Finding the pressure that gives H4SeC7 (Pbca) a chosen minimum direct gap

The minimum direct gap of H4SeC7 (Pbca) is to be brought to 2.381 eV, within 0.020 eV, by a suitable choice of pressure. The calculations use N12 in VASP. The calculations start from structures that had been relaxed beforehand with HSE06+D3. Runs are possible at 0, 1, 2 and 4 GPa, and not at any setting in between.

The first run, at 0 GPa, gives 2.679 eV. The first run used a setting at one end of the available range, and its result was too high. Only settings on one side of it remain, so the next run uses 2 GPa, which gives 2.390 eV. This is within the tolerance of the target, so the search ends after two runs.